To find at which pressure the change in volume per atom of NbN (NiAs type) comes to −5.19 %, within 0.30 %, we ran calculations with PET-OMAD-S in UPET. Calculations can be run only at the following settings: 5, 10, 15 and 20 GPa.

At 5 GPa, the first calculation gives −1.65 %.

The starting setting sat at the edge of what is available, and the value it produced is too high. That leaves only settings on one side. Running 15 GPa next gives −4.53 %.

The value approached the target without reaching it, so the next run moves on to 20 GPa. It gives −5.79 %.

Between 15 GPa and 20 GPa, two adjacent settings, the result passes through −5.19 %, yet neither setting lands within the tolerance. The closest result is −5.79 %, from 20 GPa. A linear estimate places −5.19 % at roughly 17.6 GPa.